Selecting from crystals of space group Fm-3m by longitudinal speed of sound

To find a longitudinal speed of sound of 2.04 km/s within 0.10 km/s among 9 crystals of space group Fm-3m, candidates are calculated one at a time with PET-MAD-S 1.6 in UPET.

The volume per atom of each candidate, known from earlier calculations, is listed below.

```
candidate   volume per atom (Å³)
Ba2SrSO6                    13.6
Cs2CdPbCl6                  32.6
CaSiF6                      15.3
InPd7                       15.4
K2SnI6                      42.6
Cs2SeBrF6                   22.6
Cs2CdPbI6                   46.4
Cs2CdPbF6                   20.0
Cs2CdPbBr6                  37.7
```

Earlier results for crystals of space group Fm-3m show that those with a larger volume per atom mostly have a lower longitudinal speed of sound, which guides the choice.

First, Cs2CdPbCl6 is calculated, giving 3.31 km/s. Being too high, the result calls for a larger volume per atom. K2SnI6, with 42.6 Å³, gives 2.10 km/s. This is the crystal sought, and the search ends.